The search described here concerns the pressure at which the band gap of GaP (zinc blende) attains 0.58 eV, allowing a deviation of 0.07 eV. It relies on calculations with r2SCAN, run in the unnamed plane-wave code. Only the settings -2, -1, 0, 3, 7, 15, 30, 50, 75 and 100 GPa are accessible to calculation.

The starting point is 7 GPa, which gives 1.72 eV. As the value is too high and the direction of change is not yet known, a second run at 0 GPa is performed, with a result of 1.85 eV.

A straight line through the last two runs reaches the target at about 68.4 GPa. The nearest available setting is 75 GPa, which gives 0.81 eV. Drawing a straight line through the two most recent runs gives an estimate of about 91.6 GPa. Of the available settings, 100 GPa lies nearest, and the run there gives 0.57 eV. With this result the target of 0.58 eV is met within the tolerance, and the search is complete.

The table that follows lists each run in the order in which it was made.

| pressure (GPa) | band gap (eV) |
|---|---|
| 7 | 1.72 |
| 0 | 1.85 |
| 75 | 0.81 |
| 100 | 0.57 |